**Matching the minimum direct gap of GeBi3SbTe7 (P3m1) to a target value through the biaxial strain in the (0001) plane**

Calculations with LDA in SIESTA are used to find the biaxial strain in the (0001) plane at which GeBi3SbTe7 (P3m1) has a minimum direct gap of 0.572 eV, to within 0.010 eV. Prior to these calculations, the structures had been relaxed with r2SCAN+rVV10. No settings other than -1.2, 0, +1.2 and +2.4 % were considered in the runs.

The first calculation, at 0 %, results in 0.475 eV. Too low a value is obtained, so a second run is made at −1.2 % to establish the direction. The result is 0.569 eV. At −1.2 %, a value of 0.569 eV is found, which meets the target. The search required two runs.